Matching a target electronic permittivity within crystals of two elements

Task: among 14 crystals of two elements, find one with an electronic permittivity of 2.9, within 0.2. Method: r2SCAN+D3(BJ). Program: the unnamed code. One candidate per run.

Earlier calculations give the band gap of each candidate. The table lists them.

| candidate | band gap (eV) |
|---|---|
| SrO (rock salt) | 3.8 |
| BaO (NiAs type) | 2.9 |
| SnO2 (P6_222) | 2.6 |
| Mg3As2 (Pn-3m) | 1.3 |
| BP (wurtzite) | 1.1 |
| AlP (zinc blende) | 1.9 |
| SiO2 (P4_12_12) | 6.4 |
| TiO2 (P4_2/mnm) | 2.2 |
| CO2 (P6_222) | 7.1 |
| AlAs (wurtzite) | 2.1 |
| ZrO2 (I4_1/amd) | 4.5 |
| In2O3 (R-3c) | 1.9 |
| SrCl2 (fluorite) | 6.0 |
| SrO (P6_3/mmc) | 3.1 |

Among crystals of two elements, a larger band gap mostly goes with a lower electronic permittivity, according to earlier results. We use this to choose the next candidate.

BaO is calculated first. The electronic permittivity is 4.2. Too high. So the next candidate has a larger band gap. This is SrO (rock salt), at 3.8 eV. Result: 3.5. A straight line through the last two results puts the target at a band gap of about 4.6 eV. Closest among those left is ZrO2 (4.5 eV), which gives 4.1. ZrO2 moved the value away from the target, against the rule of thumb. The band gap alone does not decide the result. The search continues. With the result too high, SrCl2 came next because of its larger band gap (6.0 eV). It gave 2.8. The result is within the tolerance. This crystal is the answer. The search took four runs.